Tuning the electron affinity of Hf2TeSe2S (single layer) through the share of Hf replaced by Zr

This section searches for the share of Hf replaced by Zr at which Hf2TeSe2S (single layer) has an electron affinity of 4.983 eV, within 0.007 eV. The runs use optB88-vdW in Quantum ESPRESSO 7.5. These calculations start from structures that had already been relaxed with r2SCAN. No values are stored for settings other than 0, 25, 50 and 75 %.

Starting at 50 % gives a value of 5.101 eV. The value is above the target. With only one run, the direction is not yet known, so 0 % is tried next and gives 4.987 eV. That result is close enough to 4.983 eV, and the search stops after two runs.